**The volume per atom of crystals of space group Immm: locating a chosen value**

Here 11 crystals of space group Immm are searched for a volume per atom of 10.1 Å³, within 0.8 Å³, with one candidate at a time calculated by PBE in VASP 6.6.1.

The table below lists the mean atomic mass, already known, for each candidate.

```
candidate	mean atomic mass (u)
Mg3Zn2O5	28.37
K2ZrO2	40.28
HfC5	39.76
AgAu2	167.27
WTe	155.72
Ge3SnO8	38.72
YSe2	82.28
LiOs2	129.13
KNbO2	41.00
MgH2	8.77
ZrHf2C3	80.71
```

Since earlier results for crystals of space group Immm show a higher mean atomic mass mostly going with a larger volume per atom, the candidates are chosen accordingly. For AgAu2, the first candidate, the result is 17.9 Å³. Since the result is too high, the next candidate has a lower mean atomic mass. This is LiOs2, at 129.13 u, and it gives 13.4 Å³. On a straight line through the two latest results, the target lies near a mean atomic mass of 101.16 u. Among the remaining candidates, YSe2 (82.28 u) is closest and yields 26.0 Å³. Here the rule of thumb fails: YSe2 moved the result away from the target, and the mean atomic mass is clearly not all that counts. The search proceeds. With the result above the target, MgH2 is chosen for its lower mean atomic mass of 8.77 u. It gives 8.9 Å³. A straight line through the last two results puts the target at a mean atomic mass of about 13.93 u. Of those left, Mg3Zn2O5 comes nearest (28.37 u), and it gives 9.8 Å³. Since this is within the tolerance of the target value, this crystal is the one that was looked for, found after five runs.